### Solving for share of Se replaced by S at a prescribed longitudinal speed of sound of CdSe (zinc blende)

The share of Se replaced by S is sought at which the longitudinal speed of sound of CdSe (zinc blende) comes to 3.84 km/s, within 0.03 km/s. The longitudinal speed of sound is calculated with PBE+D3 in CP2K 2026.2. The admissible settings are 0, 25, 50, 75 and 100 %, and no others.

First run, at 75 %: 3.96 km/s. Since the value is too high and one run cannot show the direction, the next run is at 50 %. It gives 3.82 km/s. The target is 3.84 km/s, and this result is within the tolerance. Total: two runs. For exactly 3.84 km/s, interpolation between runs points to about 53.6 %.